We want to find the share of In replaced by Ga at which InP (zinc blende) has a density of 4.707 g/cm³, to within 0.030 g/cm³. The calculations are done with LDA in GPAW. Keep in mind that calculations are possible at 0, 25, 50, 75 and 100 % and at no other settings.

We start at 50 % and obtain 4.602 g/cm³. The result lies below the target. Since one run gives no direction, we probe at 0 % and get 4.924 g/cm³. The last two runs, joined by a straight line, point to roughly 34 %. At 25 %, the nearest setting available, the result is 4.776 g/cm³. The search ends without a match. The settings 25 % and 50 % are neighbours, and the target of 4.707 g/cm³ lies between their results, but neither result is within the tolerance. The closer of the two is 25 %, with 4.776 g/cm³. A straight line between the two results reaches the target at about 35 %.